The band gap of crystals of two elements and the search for a target value

The task was to find which of 11 crystals of two elements had a band gap of 4.86 eV, within 0.20 eV. The band gap was calculated with HSE06+SOC in the unnamed code for one candidate at a time.

The following table lists the candidates with their mean atomic mass, which did not need to be calculated.

```
candidate,structure,mean atomic mass (u)
LiI,rock salt,66.9
LaN,rock salt,76.5
Sb2Te3,tetradymite,125.3
InN,wurtzite,64.4
InSe,P6_3/mmc,96.9
SrF2,fluorite,41.9
Li2Se,antifluorite,31.0
CoSb3,skutterudite,106.1
Na2Te,antifluorite,57.9
YSb,rock salt,105.3
Li2Te,antifluorite,47.2
```

Earlier results showed a trend for crystals of two elements: those with a higher mean atomic mass mostly had a smaller band gap. This guided which candidate was tried.

The first candidate was SrF2, with a calculated band gap of 8.99 eV. Because the result was too high, the search turned to a higher mean atomic mass. InSe, with a mean atomic mass of 96.9 u, gave 1.25 eV. From a straight line through the last two results, the target corresponded to a mean atomic mass of about 71.2 u. Among the candidates left, LiI was nearest at 66.9 u. Its result was 4.91 eV. This matched the target of 4.86 eV, and the search was stopped.